At which biaxial strain in the (111) plane does ZnS (zinc blende) reach a band gap of 1.966 eV, within 0.007 eV? PBEsol calculations in GPAW answer this. The search is restricted to the settings -1, -0.5, 0, +0.5 and +1 %.

The first run, at 0 %, gives 2.087 eV.

Too high, but which way to go is not yet known. At +1 %: 1.967 eV. This lies within the tolerance. Done after two runs.